For GaSe (P-6m2), the number of layers is to be found at which the ionisation energy equals 5.85 eV within 0.04 eV. To this end, a series of calculations is performed in GPAW with HSE06@PBE. The calculations were performed on crystal structures that had first been relaxed with PBE+D3(BJ). Runs were possible at 1, 2, 3 and 4 layers only, and the discussion below is confined to these settings.

The first calculation, at 4 layers, gives 5.55 eV.
With the initial run placed at the end of the range and its result lying below the target, every remaining candidate setting lies on a single side. Of these, 3 layers is taken next, and it gives 5.67 eV.
Although the change went the right way, it fell short of the target, so the setting is advanced to 1 layer. The result there is 6.29 eV.
As the target is enclosed by the results at 1 layer and 3 layers, the search continues at 2 layers, which lies within this interval, and gives 5.83 eV.
The target is reached at 2 layers, with a value of 5.83 eV, after four runs.